## Selecting among crystals that contain oxygen by shear modulus

The search covers 14 crystals that contain oxygen, looking for a shear modulus of 39.9 GPa with a tolerance of 3.0 GPa. Each candidate is calculated separately with SevenNet-l3i5 in SevenNet 0.13.0.

Values of the volume per atom, known from earlier calculations, are given for each candidate in the table below.

| candidate | structure | volume per atom (Å³) |
|---|---|---|
| Hf4SO7 | P1 | 12.2 |
| Na2TaNbO6 | Pm | 12.9 |
| HfMnO3 | R-3 | 12.5 |
| VMnO4 | Cmmm | 10.0 |
| BaSn2PbO6 | Pmm2 | 14.5 |
| Sr2NbGaO6 | P4/mmm | 13.0 |
| Ca4ZrO6 | R-3c | 14.2 |
| AlGaIn2O4 | P-3m1 | 12.8 |
| CaTi2PbO6 | Pmm2 | 13.6 |
| Mg2GaIn3O8 | R-3m | 12.7 |
| Zr2GeO6 | C222 | 23.1 |
| MgZnSiO4 | I2_12_12_1 | 11.7 |
| Sr4Al6O13 | I-43m | 16.7 |
| SiGeAs2O | Cc | 21.0 |

The choice is guided by earlier results for crystals that contain oxygen: in these, a larger volume per atom mostly comes with a lower shear modulus. The search opens with Zr2GeO6, at 14.4 GPa. This is too low, so a crystal with a smaller volume per atom is next: SiGeAs2O, with 21.0 Å³. It gives 13.2 GPa. SiGeAs2O does not follow the rule of thumb, since its result lies further from the target. Factors besides the volume per atom play a part, and the search continues. Since the result falls short of the target, the next choice is Sr4Al6O13, whose volume per atom of 16.7 Å³ is smaller. It yields 30.2 GPa. A linear estimate from the last two results places the target near a volume per atom of 14.2 Å³. The closest remaining candidate is Ca4ZrO6 (14.2 Å³), which yields 38.7 GPa. This is the crystal that matches 39.9 GPa, found after four runs.